Which of 14 crystals of space group Pm that contain nitrogen reaches a band gap of 2.397 eV, within 0.090 eV? Candidates are calculated one after another with PBEsol in SIESTA 5.4.2. All structures had been relaxed with PBE before these calculations. Known mean atomic mass for all candidates is listed below.

| candidate | mean atomic mass (u) |
|---|---|
| V3Bi3N8 | 63.70 |
| NbCr2RuCN | 54.00 |
| ZrSi5N8 | 24.55 |
| Sc4Ga3BN8 | 31.99 |
| Ga3In4BN8 | 49.46 |
| HfSi3Pb2N8 | 56.37 |
| LuSbPNF2 | 63.28 |
| Hf2Si3PbN8 | 54.32 |
| Al3Ga3In2N8 | 39.49 |
| HfSi2Ge3N8 | 40.33 |
| Ga3BSb4N8 | 51.19 |
| GeSn2N4 | 52.30 |
| YAlGa2N4 | 38.92 |
| Hf2GeN4 | 69.38 |

Earlier results for crystals of space group Pm that contain nitrogen mostly pair a higher mean atomic mass with a smaller band gap. The next candidate is chosen on that basis.

The search starts with NbCr2RuCN: band gap is 0.000 eV. The value is too low. Sc4Ga3BN8, whose mean atomic mass is lower at 31.99 u, gives 1.986 eV. From a straight line through the last two points, the target lies at a mean atomic mass of roughly 27.44 u. ZrSi5N8, with 24.55 u, comes closest and gives 2.436 eV. That meets the target within the tolerance. This crystal is the one sought, and the search ends here.